Which of 13 point defects in crystals that contain oxygen has a defect formation energy of 9.9 eV, within 0.5 eV? Candidates are calculated one at a time with PBE in VASP. Earlier calculations already give the outward shift of the neighbours of every candidate, listed below.

| candidate | crystal structure | defect | mean outward shift of neighbours (Å) |
|---|---|---|---|
| Al2GaInO6 | R3 | Ga-on-In antisite, cell of 40 atoms | −0.11 |
| MgTaNbO6 | P4_2nm | Ta vacancy, cell of 35 atoms | 0.26 |
| SiCO4 | C222_1 | O vacancy (site 2 of 2), cell of 23 atoms | −0.24 |
| Ba2ZrTiO6 | Fm-3m | O vacancy, cell of 29 atoms | 0.10 |
| IrWO6 | P4/mmm | Ir vacancy, cell of 31 atoms | 0.07 |
| CsClO4 | F-43m | O vacancy, cell of 23 atoms | −0.55 |
| ZrHfSi2O8 | I-4m2 | Zr-on-Si antisite (site 1 of 2), cell of 36 atoms | 0.24 |
| NaO | P-62m | O vacancy (site 1 of 2), cell of 35 atoms | −0.11 |
| NaScO2 | R-3m | Sc vacancy, cell of 27 atoms | 0.22 |
| MgZn3Cd2O6 | P3m1 | Zn vacancy (site 3 of 3), cell of 35 atoms | 0.52 |
| AuAsO4 | C2/c | Au vacancy, cell of 35 atoms | −0.16 |
| LaScAl2O6 | Imm2 | Sc-on-La antisite, cell of 40 atoms | −0.21 |
| LaAgO2 | R-3m | Ag-on-La antisite, cell of 28 atoms | −0.03 |

For point defects in crystals that contain oxygen, past results show a larger outward shift of the neighbours usually together with a higher defect formation energy. Candidates are picked accordingly.

1. The search starts with the O vacancy in CsClO4, whose defect formation energy comes out at 0.2 eV.
2. Since this falls short, a candidate with a larger outward shift of the neighbours is chosen: the Ag-on-La antisite in LaAgO2 (−0.03 Å), which returns 9.6 eV.

That matches the target within tolerance, and the search ends with this crystal.